To find which of 13 crystals of the CdI2 type reached a bulk modulus of 20.07 GPa, within 1.00 GPa, candidates were calculated singly with rVV10 in the unnamed code. Previous calculations supplied the starting point, namely the mean nearest-neighbour distance of each candidate, listed here.

| candidate | mean nearest-neighbour distance (Å) |
|---|---|
| MnCl2 | 2.556 |
| VCl2 | 2.505 |
| GeCl2 | 2.721 |
| SiO2 | 1.814 |
| MgCl2 | 2.522 |
| MoTe2 | 2.780 |
| SiS2 | 2.336 |
| ZrTe2 | 2.937 |
| WTe2 | 2.780 |
| SnCl2 | 2.898 |
| SiSe2 | 2.511 |
| PtS2 | 2.434 |
| TaSe2 | 2.634 |

For crystals of the CdI2 type, earlier results suggested that a larger mean nearest-neighbour distance usually meant a lower bulk modulus, so the search followed that lead.

The calculation for MnCl2, the first candidate, gave 26.04 GPa.

Since the value was above the target, TaSe2 was tried next, with a larger mean nearest-neighbour distance of 2.634 Å. The result was 42.99 GPa.

The result for TaSe2 moved away from the target, against the rule of thumb, so the mean nearest-neighbour distance was not all that counted. The search went on. Since the value was above the target, SnCl2 was tried next, with a larger mean nearest-neighbour distance of 2.898 Å. The result was 19.84 GPa.

With that result, the search had found its crystal after three runs.